This entry records a search for the biaxial strain in the (0001) plane at which WMo3Se4S4 (P3m1) has a band gap of 0.470 eV, to within 0.007 eV. All runs use PBE+D3(BJ) in VASP. The accessible settings are limited to -2.4, -1.2, 0, +1.2 and +2.4 %, and the answer is therefore confined to these values.

The series began at 0 %, with a result of 0.451 eV.
As the value is too low and the direction is not yet known, a second point was calculated at +1.2 %. The result was 0.442 eV.
A linear estimate from the last two results places the target near −2.5 %. The run at −2.4 %, the closest setting available, gave 0.492 eV.
The last two results, joined by a straight line, indicate roughly −0.8 %. At −1.2 %, the closest setting, the result was 0.468 eV.
This result falls within the accepted tolerance around the target of 0.470 eV. No further setting was tested.

All runs mentioned so far are summarised below, in the order they were made.

```
strain (%)  band gap (eV)
0                   0.451
1.2                 0.442
−2.4                0.492
−1.2                0.468
```